The search covers 11 crystals that contain indium, with a target band gap of 3.488 eV and a tolerance of 0.100 eV. The band gap of one candidate at a time is calculated with PBE in CP2K 2026.2.

Previously calculated values of formation energy are as follows.

\begin{tabular}{lr}
\hline
candidate & formation energy (eV/atom) \\
\hline
Ga2InBN4 (Cm) & -0.1976 \\
In2CdTe2Se2 (Ama2) & -0.4754 \\
Al2In2As3P (Pmm2) & -0.3774 \\
Al3InO6 (R-3) & -2.5402 \\
MnCr3GaIn (P4mm) & 0.1649 \\
InAgBi2 (Immm) & 0.1016 \\
AlIn3As4 (Amm2) & -0.2897 \\
Al5InWO12 (P1) & -2.5370 \\
In3AsP2 (I-4m2) & -0.2480 \\
Ba2YInTe5 (Cmc2\_1) & -1.3854 \\
AlInSbN (P3m1) & 0.0245 \\
\hline
\end{tabular}

The choice of candidates follows a trend seen in earlier results for crystals that contain indium, where a higher formation energy mostly goes with a smaller band gap.

The first candidate is InAgBi2, with a calculated band gap of 0.000 eV.

The result is too low. The next candidate, Al3InO6, has a lower formation energy (-2.5402 eV/atom) and gives 3.500 eV.

This crystal therefore meets the criterion, and the search stops after two runs.